**A target density among crystals that contain oxygen**

Among 9 crystals that contain oxygen, a crystal with a density of 7.042 g/cm³ within 0.100 g/cm³ is sought. The density is calculated for one candidate at a time, with optB88-vdW in SIESTA.

The table below lists the known mean atomic mass of each candidate.

| candidate | mean atomic mass (u) |
|---|---|
| HfTa2WO8 (P-1) | 71 |
| SbO2 (C2/c) | 51 |
| SrZr2PbO6 (P4/mmm) | 57 |
| NaLiAl2O4 (C222_1) | 18 |
| LaTaO4 (Cmmm) | 64 |
| NaLuO2 (I4_1/amd) | 57 |
| BiIO (P4/nmm) | 117 |
| Sr2ScNbO6 (Fm-3m) | 41 |
| GePbCO (P3m1) | 77 |

Among crystals that contain oxygen, a higher mean atomic mass has mostly gone with a higher density in earlier results. The choice of candidate is guided by this.

Calculation of the first candidate, SrZr2PbO6, yields 6.519 g/cm³. With the result too low, LaTaO4 is calculated next, as its mean atomic mass of 64 u is higher. The value obtained is 7.072 g/cm³. The target of 7.042 g/cm³ is met, so this is the crystal that was looked for.